TaNb3N4 (P2_1/m): matching a target density by varying the pressure

The question was at which pressure the density of TaNb3N4 (P2_1/m) reached 10.054 g/cm³, within 0.020 g/cm³. We answered it with SevenNet-l3i5 calculations in SevenNet 0.13.0. We could run the calculations at 0, 3, 6 and 12 GPa and at no other settings.

The first run was at 3 GPa. It gave 9.733 g/cm³.

Pressure raises the density. The value so far was too low, so this fixed the side to search. We ran 12 GPa and obtained 10.046 g/cm³.

That fell within the tolerance. No further run was needed.